The aim was to find the pressure for which the lattice parameter a of Ni (fcc) equals 3.4523 Å to within 0.0030 Å. To this end, PBE calculations were run with VASP. No runs can be carried out except at 0, 3, 6 and 12 GPa.

The first run, at 0 GPa, gave 3.5159 Å. So far the result is too high. It is known that pressure usually shortens the lattice parameters. Accordingly, 6 GPa is chosen as the next setting, and 3.4830 Å is obtained. A straight line through the last two runs reaches the target at about 11.6 GPa. The nearest available setting, 12 GPa, was used next and gave 3.4540 Å. The target of 3.4523 Å is thus met within the tolerance, and the search is ended after three runs.